The question is at which strain along [001] under uniaxial stress the volume per atom of TiRu (CsCl type) reaches 14.264 Å³, within 0.010 Å³. Calculations with PBEsol in Quantum ESPRESSO answer it. Runs are available only at 0, +1, +2 and +3 %.

At 0 %, the first run gives 14.120 Å³. The last result was too low. The next setting was chosen on the side indicated by a known effect. That effect is that stretching a crystal usually gives it more volume. With +2 %, the value is 14.263 Å³. This is within the tolerance of the target, so the search stops.